Calculations with PBEsol (Quantum ESPRESSO) were used to establish which biaxial strain in the (0001) plane brings the density of Cd2SeS (P3m1) to 5.261 g/cm³, with a tolerance of 0.006 g/cm³. Only the settings -1, -0.5, 0, +0.5 and +1 % were accessible in the calculations.

The search begins at +1 %, where the result is 5.207 g/cm³. The value obtained so far is too low. Since stretching a crystal usually lowers its density, the next run uses 0 %, which gives 5.263 g/cm³. This lies within the tolerance, so the search ends here.